This entry searches 10 crystals that contain aluminium for one with a band gap of 4.212 eV, within 0.200 eV. Candidates are calculated one by one with PBE in SIESTA. Structures were relaxed with PBEsol before these calculations.

The mean atomic mass is known for all candidates and is given here.

```
candidate       structure  mean atomic mass (u)
BaHfAl6Ni4         P6/mmm                 59.37
Al3W               I4/mmm                 66.20
Al3Ga4InSb4As4         Pm                 78.84
NbAlPb2O6          P4/mmm                 63.03
AlGaO3                R-3                 28.94
Al2O3                 R3m                 20.39
Al5In3N8               Cm                 36.96
TiAl3O6                R3                 22.48
LiAlO2           P4_12_12                 16.48
TiAl               P4/nmm                 37.42
```

For crystals that contain aluminium, earlier results indicate that the band gap is mostly smaller where the mean atomic mass is higher. The search uses this to decide which candidate to try.

The first candidate is NbAlPb2O6. Its band gap is 0.776 eV. This is too low. The next candidate is TiAl3O6, whose mean atomic mass is lower, at 22.48 u. It gives 0.000 eV. For TiAl3O6, the value moved the wrong way. The mean atomic mass is not the only factor. The search goes on. To bring the value up, a crystal with a lower mean atomic mass is chosen: LiAlO2, at 16.48 u. It gives 4.727 eV. A linear estimate from the last two results gives a mean atomic mass of about 17.13 u. The nearest candidate left is Al2O3 (20.39 u). Result: 4.221 eV. That matches 4.212 eV. Search done after four runs.